# A target density among crystals that contain copper

This section looks for a crystal among 15 crystals that contain copper whose density is 5.21 g/cm³, give or take 0.50 g/cm³. Candidates are calculated one by one with LDA in VASP 6.6.1.

The candidates and their known mean atomic mass are as follows.

```
candidate	mean atomic mass (u)
TiCu2 (P6/mmm)	58.3
Li2CuO2 (C2/c)	21.9
Cu3Pd3Sb2 (Pmm2)	94.2
Ta2CuIr (I4/mmm)	154.4
NiCu3As2 (P-4m2)	66.5
CuRuBC (Amm2)	46.9
CuPt3 (I4/mmm)	162.2
CuMo (WC type)	79.7
CuSe (P6_3/mmc)	71.3
Al4CuAg (I422)	46.6
CuAgBr2 (P-4m2)	82.8
Cu3Au (Pmm2)	96.9
CuH2 (rutile)	21.9
Zr2Ti2CuAg (P4mm)	74.9
NiCuRu (Imm2)	74.4
```

The choice is guided by earlier results for crystals that contain copper: those whose mean atomic mass is higher mostly have a density that is higher.

First up is CuMo, which gives 9.91 g/cm³. Too high, so a lower mean atomic mass is called for. The next choice is Al4CuAg, at 46.6 u, and it yields 4.98 g/cm³. This is the crystal we were looking for, so the search stops here.